Target: a band gap of 2.280 eV for RbPbCl3 (cubic perovskite), to within 0.020 eV. Variable: pressure. Calculations: r2SCAN, VASP. Calculations are available only at 0, 0.5, 1 and 2 GPa.

The search begins at 0 GPa with a result of 2.452 eV.

The value from the first run, taken at the outermost setting, was too high. This left one side of the range open, and 1 GPa was tried next, with the result 2.280 eV. The deviation from the target 2.280 eV is within the tolerance, so the search stops here.